Biaxial strain in its plane as a means of setting the minimum optical phonon frequency of PbIF (single layer)

This entry records the search for the biaxial strain in its plane at which the minimum optical phonon frequency of PbIF (single layer) reaches 32 cm⁻¹, within 1 cm⁻¹. Each run is a PBE calculation performed in VASP 6.6.1. Calculations are available only at the following settings: -1.5, -0.75, 0, +0.75 and +1.5 %.

The initial setting is 0 %, and the corresponding result is 36 cm⁻¹.

As the result exceeds the target and the direction of change is not yet known, a further run follows at +0.75 %, giving 31 cm⁻¹.

The deviation from the target is within the tolerance, and the search stops here.